# How the volume per atom of BN (P6_3/mmc) responds to pressure

The target is a volume per atom of 8.52 Å³ for BN (P6_3/mmc), with a tolerance of 0.04 Å³. The setting varied is the pressure. Each run uses rev-vdW-DF2 in Quantum ESPRESSO. Runs were possible only at the settings 0, 1, 2 and 4 GPa.

Run one is at 0 GPa, with a result of 8.98 Å³. The value obtained so far is too high. Since pressure lowers the volume per atom, the search moves to 1 GPa. This run gives 8.74 Å³. The last two runs suggest, on a straight line, a setting of about 1.9 GPa. The closest available choice is 2 GPa, which gives 8.55 Å³. The result falls within the tolerance. In total, the search took three runs.